Among 11 crystals of space group I4/m, we look for one whose formation energy comes to -2.35 eV/atom, with a tolerance of 0.09 eV/atom. We compute the formation energy candidate by candidate, using PBE in GPAW 26.7.0. We already know the mean atomic mass of all candidates, as the following table shows.

```
candidate  mean atomic mass (u)
Sr2NiIrO6                  52.2
Sr2TiIrS6                  60.8
Nb4N5                      49.1
Sr2TiNbO6                  41.2
Sr2TiMoS6                  51.1
Mo5As4                     86.6
Sc2AlRuO6                  31.4
Ca4ZnO5                    30.6
PbZrO3                     69.3
Hf5Te4                    155.9
ZnCu4                      63.9
```

For crystals of space group I4/m, earlier results link a higher mean atomic mass to a higher formation energy in most cases, and this guides the choice.

For the first candidate, Sr2NiIrO6, we obtain -1.62 eV/atom.

With the result above the target, we turn to a lower mean atomic mass. The candidate Ca4ZnO5 has a mean atomic mass of 30.6 u and gives -2.56 eV/atom.

A linear estimate from the last two results points to a mean atomic mass of about 35.4 u. Sc2AlRuO6 comes closest among those left, with 31.4 u, and gives -2.34 eV/atom.

That is close enough to -2.35 eV/atom, and the search ends with this crystal.